This brief looks for the strain along [1-100] under uniaxial stress at which ScInN2 (P3m1) has an electronic permittivity of 6.997, to within 0.009. The calculations use PBEsol and are run with VASP 6.6.1. For reference, the available settings are -2, -1, 0, +1 and +2 %, and no others.

The search starts at 0 %, with a result of 6.943. Since the result is too low and the direction is not yet known, the next run is at +2 %. It yields 7.020. The last two points define a straight line that meets the target at about +1.4 %. At +1 %, the closest available setting, the value is 6.976. The search ends without a match. The target of 6.997 lies between the results for +1 % and +2 %, two neighbouring settings, but neither is within the tolerance. The closest is +1 %, with 6.976. A straight line between the two results reaches the target at about +1.5 %.